Finding a set density of states near the Fermi level among crystals of space group P3m1

Which of 14 crystals of space group P3m1 has a density of states near the Fermi level of 0.093 states/eV per atom, within 0.020 states/eV per atom? Runs with PBEsol in Elk test one candidate at a time.

For every candidate, the mean atomic mass is known in advance. It is listed below.

| candidate | mean atomic mass (u) |
|---|---|
| In3AsPN | 77.4 |
| AlGaAsN | 46.4 |
| Cu2AgRu | 84.0 |
| ZrNbN | 66.0 |
| HfWSi | 130.1 |
| HfWC | 124.8 |
| HfTaWC3 | 96.6 |
| Si2GeSn | 61.9 |
| AlNiCu | 49.7 |
| Ga3AsPN | 54.8 |
| Ga2PN | 46.1 |
| ZrTaWC3 | 82.0 |
| TiTaWC3 | 74.8 |
| AlSbAsN | 59.4 |

Among crystals of space group P3m1, a higher mean atomic mass mostly goes with a higher density of states near the Fermi level, according to earlier results. We use this to choose the next candidate.

First candidate: AlGaAsN. Its density of states near the Fermi level comes out at 0.134 states/eV per atom.

This is too high. The next choice is Ga2PN, whose mean atomic mass is lower, at 46.1 u. It gives 0.083 states/eV per atom.

The result is within the tolerance. This crystal is the answer. The search took two runs.